# Adjusting pressure to reach a target net spin moment per atom in CrFe4SiB2 (I4/mcm)

The aim is to find the pressure at which the net spin moment per atom of CrFe4SiB2 (I4/mcm) reaches 0.661 μB, within 0.007 μB, using PBEsol calculations in FLEUR MaX-R8.1. For now, the runs are limited to the settings 0, 2.5, 5 and 10 GPa.

Starting at 0 GPa, the calculation gives 0.725 μB.

Starting from an end setting gave a result that is too high. The search therefore proceeds in the one direction left open, to 5 GPa, where the result is 0.661 μB. The search is complete after two runs, since the value meets the tolerance.